The volume per atom of MgZnSeS (P3m1) is to be brought to 26.6 Å³, within 0.2 Å³. The required share of Zn replaced by Cd is found by runs with SevenNet-0, done in SevenNet. Available settings: 0, 33.3, 66.7 and 100 %. No other settings can be run.

First, 33.3 % is tried. It gives 24.3 Å³.

This result is too low. To find the direction, a second run is needed. At 66.7 %, it gives 25.4 Å³.

The direction was right, but the step was too short. The next run is made at 100 %. The result is 26.5 Å³.

This lies within the tolerance of the target. The search is finished after three runs.